### Selecting among crystals that contain zirconium by elastic constant C11

Here the aim is to find, among 12 crystals that contain zirconium, one with an elastic constant C11 of 166.4 GPa, within 9.0 GPa. The calculations use SevenNet-0 in SevenNet and cover one candidate at a time.

The following table collects known values. It lists the volume per atom of each candidate, as found in earlier calculations.

```json
[
  {"candidate": "ZrFe2", "structure": "cubic Laves", "volume per atom (Å³)": 14.6},
  {"candidate": "ZrHfNb2O8", "structure": "P-4m2", "volume per atom (Å³)": 11.3},
  {"candidate": "Zr3Ga", "structure": "Cu3Au type", "volume per atom (Å³)": 20.8},
  {"candidate": "ZrTi2NbO8", "structure": "I-4m2", "volume per atom (Å³)": 12.4},
  {"candidate": "ZrNbO4", "structure": "P-4m2", "volume per atom (Å³)": 11.4},
  {"candidate": "Zr2SnPbO6", "structure": "R3m", "volume per atom (Å³)": 15.3},
  {"candidate": "Zr4C3O", "structure": "R-3m", "volume per atom (Å³)": 12.9},
  {"candidate": "ZrHfTiN3", "structure": "I4mm", "volume per atom (Å³)": 11.3},
  {"candidate": "ZrFeO3", "structure": "R3c", "volume per atom (Å³)": 12.3},
  {"candidate": "Ba2ZrTaO6", "structure": "Fm-3m", "volume per atom (Å³)": 14.8},
  {"candidate": "Ba2Zr3PbO9", "structure": "P4/mmm", "volume per atom (Å³)": 15.2},
  {"candidate": "ZrMoCN", "structure": "R3m", "volume per atom (Å³)": 11.2}
]
```

For crystals that contain zirconium, a larger volume per atom mostly goes with a lower elastic constant C11. The search uses this as a guide.

The search begins with Ba2ZrTaO6, which gives 282.1 GPa. This lies above the target. A crystal with a larger volume per atom is tried next: Zr3Ga, at 20.8 Å³. The result is 119.3 GPa. Since this is too low, Zr2SnPbO6 is chosen next. Its volume per atom, 15.3 Å³, is smaller. It gives 194.0 GPa. No crystal met the target. The search rule and the computed values together suggest a volume per atom of 15.3 Å³ to 20.8 Å³. Every untried candidate lies outside this range. In total, three runs were made. The closest result was 194.0 GPa, obtained for Zr2SnPbO6.